Calculations with PET-OMat-S in UPET 0.3.1 are used to determine the biaxial strain in the (100) plane at which BaSn2PbO6 (Amm2) reaches a mean nearest-neighbour distance of 2.1796 Å, allowing a deviation of 0.0020 Å. Calculations are available only at -4.5, -3, -1.5 and 0 %, so the answer can be given only in terms of these settings.

A first calculation at 0 % gives a value of 2.1906 Å. The present value is too high. Given that stretching a crystal usually moves its atoms apart, the appropriate step is towards -3 %, and the run at that setting returned 2.1652 Å. A linear estimate from the two latest runs gives about -1.3 % for the target, and the nearest available setting, -1.5 %, produces 2.1801 Å. Since this agrees with the target of 2.1796 Å within the tolerance, no further runs are needed.